Here 16 crystals of two elements are searched for a density of 2.12 g/cm³, within 0.20 g/cm³, with one candidate at a time calculated by vdW-DF in VASP. Already known for each candidate is the mean atomic mass, given in the following table.

```
candidate             mean atomic mass (u)
InPd (CsCl type)                     110.6
GaF (zinc blende)                     44.4
GaAs (zinc blende)                    72.3
AlRu (CsCl type)                      64.0
Li2Se (antifluorite)                  31.0
Cu2O (Pn-3m)                          47.7
BN (R3m)                              12.4
HgS (zinc blende)                    116.3
GaAs (wurtzite)                       72.3
BAs (zinc blende)                     42.9
InTe (rock salt)                     121.2
ScS (rock salt)                       38.5
LaTe (rock salt)                     133.3
CdS (wurtzite)                        72.2
Al2O3 (R-3c)                          20.4
HgSe (zinc blende)                   139.8
```

Since earlier results for crystals of two elements show a higher mean atomic mass mostly going with a higher density, the candidates are chosen accordingly.

1. For Al2O3, the first candidate, the result is 3.80 g/cm³.
2. With the result above the target, BN is chosen for its lower mean atomic mass of 12.4 u. It gives 2.15 g/cm³.

Since this is within the tolerance of the target value, this crystal is the one that was looked for, found after two runs.